**Screening crystals of space group P2_1/c by shear modulus**

The aim is to find, among 13 crystals of space group P2_1/c, a crystal whose shear modulus comes to 72.8 GPa within 3.0 GPa. The shear modulus of one candidate at a time is calculated with MACE-MPA-0+D3(BJ) in MACE. Values of the volume per atom for all candidates, taken from earlier calculations, appear in the following table.

| candidate | volume per atom (Å³) |
|---|---|
| CaMgO4 | 11.3 |
| TeSeO6 | 11.2 |
| Y2MgZrO6 | 12.3 |
| Y2ZrZnO6 | 12.5 |
| HfGeO4 | 10.9 |
| ZrGeO4 | 11.2 |
| Sr2TaBiO6 | 14.8 |
| NaTeHO4 | 13.8 |
| BaCaO4 | 15.4 |
| Y2ZrHgO6 | 14.7 |
| CaBeO4 | 9.6 |
| La2CdSnO6 | 14.3 |
| ScTaPb2O6 | 13.5 |

For crystals of space group P2_1/c, earlier results show that the volume per atom and the shear modulus mostly move in opposite directions, with a larger volume per atom usually meaning a lower shear modulus. This pattern guided which candidates were tried. A first calculation, for Y2MgZrO6, returns 85.3 GPa. Since the value lies above the target, the search moves to a larger volume per atom and takes ScTaPb2O6 (13.5 Å³), which yields 65.3 GPa. Drawing a straight line through the two most recent results places the target near a volume per atom of 13.1 Å³. The nearest remaining candidate is Y2ZrZnO6 (12.5 Å³), which yields 74.1 GPa. That result matches the target of 72.8 GPa, so this crystal is the one that was sought.